Calculations with PBEsol in SIESTA are used to find which of 10 films with (100) faces reaches an ionisation energy of 8.32 eV, within 0.10 eV. We go through the candidates one by one. Before we begin, it helps to see what is known. Earlier calculations give the following band gaps for the candidates.

| candidate | crystal structure | film | band gap (eV) |
|---|---|---|---|
| Zn5Se4S(100) | I-4m2 | 4.0 Å | 2.88 |
| SiGeO4(100) | P-42_1m | 6.5 Å | 2.93 |
| SnPbSe2(100) | P4/nmm | 4.3 Å | 1.33 |
| CsCuO(100) | Cmcm | 8.9 Å | 0.96 |
| ZrHfSe4(100) | I-4m2 | 7.9 Å | 0.35 |
| AlIn4As5(100) | I-4m2 | 6.4 Å | 0.28 |
| TiO2(100) | P4_2/mnm | 11.5 Å | 2.03 |
| Mg5Te2S3(100) | I-4m2 | 8.6 Å | 2.28 |
| VBS4(100) | I-4 | 5.0 Å | 0.42 |
| Si3GeSn2(100) | Imm2 | 4.1 Å, H-capped | 1.45 |

Among films with (100) faces, a larger band gap has mostly gone with a higher ionisation energy in earlier results. This helps us decide which candidate to try.

First in line is Mg5Te2S3(100). The calculated ionisation energy is 5.47 eV. The result falls short of the target. So we look for a larger band gap and take SiGeO4(100), with 2.93 eV. Its result is 8.36 eV. We are now within the tolerance, so this is the crystal the search was meant to find.